## Progress report: pressure and the change in volume per atom of RbGeI3 (cubic perovskite)

The question for RbGeI3 (cubic perovskite) is at which pressure its change in volume per atom reaches -2.495 %, within 0.300 %. I am answering it with r2SCAN calculations in the unnamed code. For this question I am limited to the settings 0.5, 1, 1.5 and 2 GPa, and I cannot place runs between them.

I started at 1 GPa, which gives -4.360 %. The result lies below the target. To find out which way to go, I added a run at 0.5 GPa, with a result of -2.328 %. This is within the tolerance, so I stopped the search after two runs.